We search for the strain along [0001] under uniaxial stress that brings the Fermi velocity of Y2C (R-3m) to 2.209 ×10⁵ m/s, with a tolerance of 0.010 ×10⁵ m/s. Each run uses PBE in VASP. The calculations can be set up for the following settings and no others: -3, -1.5, 0, +1.5 and +3 %.

We start at 0 % and obtain 2.184 ×10⁵ m/s. The result falls short of the target. A second run at -1.5 % is needed to see the trend, and it yields 2.119 ×10⁵ m/s. The last step went the wrong way. The next run, on the other side at +3 %, gives 2.322 ×10⁵ m/s. The target is bracketed by 0 % and +3 %. A run at +1.5 % gives 2.252 ×10⁵ m/s. Both neighbouring settings, 0 % and +1.5 %, miss the tolerance, although the target of 2.209 ×10⁵ m/s lies between their results. The search therefore reports 0 % as the closest, with 2.184 ×10⁵ m/s. Interpolating linearly between the two results gives an estimate of about +0.6 %.